Finding the pressure for a target static permittivity in Y2O3 (P-3m1)

At which pressure does the static permittivity of Y2O3 (P-3m1) reach 16.99, within 0.20? We answer this with PBE calculations in Quantum ESPRESSO. Only the settings 0, 2.5, 5 and 10 GPa are available for runs.

The first run, at 0 GPa, gives 21.89. 2.5 GPa is tried next and gives 20.14. It was the only direction left, because the first run used an extreme setting and its value was too high. A straight line through the last two runs reaches the target at about 7.0 GPa. The nearest available setting is 5 GPa, which gives 18.83. A linear estimate from the last two points puts the target near 8.5 GPa. We run at 10 GPa, the closest setting, and get 16.96. This is within the tolerance, so the search ends.